## A step-by-step screen of crystals that contain oxygen for a wanted shear modulus

In this example we have 10 crystals that contain oxygen and want to find one whose shear modulus is 34 GPa, within 1 GPa. The shear modulus is calculated for one candidate at a time, using SevenNet-l3i5 in SevenNet.

Before we start, it helps to look at what earlier calculations tell us. The following table gives the formation energy for each candidate.

<table>
<tr><th>candidate</th><th>structure</th><th>formation energy (eV/atom)</th></tr>
<tr><td>InCuO</td><td>C2/m</td><td>−0.49</td></tr>
<tr><td>Sr2RuPbO6</td><td>P4/mmm</td><td>−1.64</td></tr>
<tr><td>LaScTa2O8</td><td>Cm</td><td>−3.15</td></tr>
<tr><td>HfIn2SiO7</td><td>Cm</td><td>−2.38</td></tr>
<tr><td>Mg4Ta2O9</td><td>P3</td><td>−2.57</td></tr>
<tr><td>CsAlSiO4</td><td>P6_3</td><td>−2.78</td></tr>
<tr><td>CaMg4PbS6O24</td><td>P-3</td><td>−1.91</td></tr>
<tr><td>MgZn2SnO4</td><td>C2/m</td><td>−1.45</td></tr>
<tr><td>ZnCd4O5</td><td>R-3m</td><td>−1.05</td></tr>
<tr><td>Sr2HfPbO6</td><td>P4/mmm</td><td>−2.49</td></tr>
</table>

For crystals that contain oxygen, earlier results suggest that a higher formation energy usually goes together with a lower shear modulus. This gives us a useful hint about which candidate to try next.

To get started, we calculate InCuO and obtain 11 GPa. Since the result is too low, the next candidate should have a lower formation energy. Sr2RuPbO6, at −1.64 eV/atom, gives 56 GPa. Estimate by straight line: formation energy ≈ −1.08 eV/atom. Next ZnCd4O5 (−1.05 eV/atom): 38 GPa. This is where the search finishes, and it finishes without finding the crystal we wanted. From what we have learned so far, and following the rule behind the search, its formation energy ought to fall between −1.05 eV/atom and −0.49 eV/atom. None of the remaining candidates has a formation energy in that interval, so no further runs are needed. For reference, the best result came from ZnCd4O5, at 38 GPa.